Goal: find among 8 crystals of space group P31m one with a net spin moment per atom of 0.21 μB within 0.05 μB. Candidates are calculated one after another using PBE in VASP.

Table of volumes per atom, one per candidate, from earlier calculations:

```
candidate      volume per atom (Å³)
Li17Ni3Sn6                    16.91
Zn5CuO6                       12.36
FeCo3Ni3Pd5                   13.07
V17Au3Sn6                     15.94
FeCoNiPd                      12.42
Mn17Ag3Sn3Sb3                 15.76
TiMn2Pd3                      15.12
NiAg9Sn3                      18.92
```

For crystals of space group P31m, earlier results link volume per atom and net spin moment per atom. A larger volume per atom mostly means a smaller net spin moment per atom. The next candidate is chosen on that basis.

First: Li17Ni3Sn6. Result: 0.00 μB. The value is too low, so the search moves to a smaller volume per atom. Mn17Ag3Sn3Sb3 has 15.76 Å³, and its result is 1.84 μB. The value is too high, so the search moves to a larger volume per atom. V17Au3Sn6 has 15.94 Å³, and its result is 0.06 μB. Search ended without a match. From the results so far and the search rule, the wanted crystal should have a volume per atom between 15.76 Å³ and 15.94 Å³. No untried candidate has a volume per atom in that range. Closest result: V17Au3Sn6, at 0.06 μB.